Target: a maximum zone-centre phonon frequency without LO shift of 353.45 cm⁻¹, within 10.00 cm⁻¹. Candidates: 9 crystals that contain chromium. Each is calculated in turn with MACE-MPA-0 in MACE 0.3.16. For each candidate, the bulk modulus was calculated earlier. The table below collects these values.

| candidate | structure | bulk modulus (GPa) |
|---|---|---|
| LaCrSi | P4/nmm | 54.6 |
| CrMoC2 | P-3m1 | 400.9 |
| HfTi4Cr2N7 | R3m | 229.7 |
| Hf3Cr2N5 | R-3m | 237.3 |
| Ta3CrMo2N6 | P3m1 | 366.9 |
| TaCrMo2N4 | P-6m2 | 370.0 |
| ZrCrCu6 | Pmm2 | 131.5 |
| CrAgWS4 | P2/m | 44.9 |
| TiCrSiN | R3m | 142.4 |

For crystals that contain chromium, earlier results link the bulk modulus to the maximum zone-centre phonon frequency without LO shift. A higher bulk modulus mostly means a higher maximum zone-centre phonon frequency without LO shift. Candidates are chosen accordingly.

The first calculation is for ZrCrCu6. The result is 224.60 cm⁻¹. The result falls short. The search moves to a higher bulk modulus. The candidate is Hf3Cr2N5, at 237.3 GPa. The result is 477.06 cm⁻¹. The last result is too high. A crystal with a lower bulk modulus is next. This is TiCrSiN, with a bulk modulus of 142.4 GPa. It gives 347.26 cm⁻¹. This crystal is the one sought. The search ends after three runs.